**Setting the pressure of Pd (fcc) by varying the uniaxial strain along z**

We search for the uniaxial strain along z at which the pressure of Pd (fcc) equals 3.4 GPa within 0.4 GPa, using PBE in the unnamed plane-wave code. Runs can only be done at -3, -2.5, -2, -1.5, -1, -0.5, +0.5, +1, +1.5, +2, +2.5 and +3 %. Nothing in between is available.

The first run, at +2.5 %, gives -3.8 GPa. We know that stretching a crystal lowers the pressure in it. With the value so far too low, the next setting to try is +0.5 %. It gives -0.8 GPa. A straight line through the two latest runs crosses the target at about -2.30 %. The run at -2.5 %, nearest to this, gives 4.5 GPa. The linear estimate from the last two runs puts the target near -1.88 %. We run at -2 %, the closest setting, and obtain 3.6 GPa. The target of 3.4 GPa is met within the tolerance, and the search finishes after four runs.